**Crystals that contain titanium with a given volume per atom**

Among 15 crystals that contain titanium, one with a volume per atom of 10.4 Å³ within 0.2 Å³ is sought. MS-PBEl calculations in VASP treat one candidate at a time. The mean atomic mass is already known for each candidate:

| candidate | mean atomic mass (u) |
|---|---|
| Ti2TaSi2 (P4/mbm) | 66.57 |
| HfTiCN (R3m) | 63.09 |
| TiMoCN (R3m) | 42.46 |
| TiN (rock salt) | 30.94 |
| TiMoSiC3 (P3m1) | 34.66 |
| ZrTiCN (R3m) | 41.28 |
| HfTiMo2N2 (Pm) | 74.38 |
| HfTiO4 (I-4m2) | 48.39 |
| TiSiO4 (I-4m2) | 23.32 |
| TiNiGe (half-Heusler) | 59.73 |
| Ti2WSi2 (P4/mbm) | 67.15 |
| ZrTiO4 (I-4m2) | 33.85 |
| Ba2ZrTiO6 (P4/mmm) | 50.97 |
| ZrTiNi2Ge2 (P-4m2) | 66.96 |
| TiGeO4 (I-4m2) | 30.75 |

Earlier results for crystals that contain titanium show that those with a higher mean atomic mass mostly have a larger volume per atom. This trend guides the choice of candidates, and it applies only to crystals that contain titanium.

HfTiO4 comes first and gives 12.9 Å³.

Too high: the search moves to a lower mean atomic mass, choosing TiGeO4 (30.75 u). The result is 11.3 Å³.

The result exceeds the target. Next is TiSiO4, whose mean atomic mass is lower at 23.32 u, and it gives 10.3 Å³.

This crystal is the one sought, and the search ends after three runs.